Goal of this search: a strain normal to the plane of 0.732 % for In3P2N (P3m1), with a tolerance of 0.090 %. The setting varied is biaxial strain in the (0001) plane. Calculations use r2SCAN in VASP. The choice of settings is fixed. Calculations can be done at -1.6, -0.8, +0.8 and +1.6 %, and at no other values.

We start at +0.8 %. The result is -0.460 %. Here the result is too low. It is known that a crystal that is stretched in a plane usually gets thinner across it. Following this, we try -1.6 %. It yields 0.942 %. Between -1.6 % and +0.8 % the target is crossed. So the next run is at -0.8 %. It gives 0.468 %. So no available setting works. The neighbours -1.6 % and -0.8 % bracket 0.732 %, but both results fall outside the tolerance. -1.6 % is closest, with 0.942 %. A straight line through the two results meets the target at roughly -1.25 %.

All runs so far appear in the next table. They are given in the order in which they were made.

```json
[
  {"strain (%)": 0.8, "normal strain (%)": -0.460},
  {"strain (%)": -1.6, "normal strain (%)": 0.942},
  {"strain (%)": -0.8, "normal strain (%)": 0.468}
]
```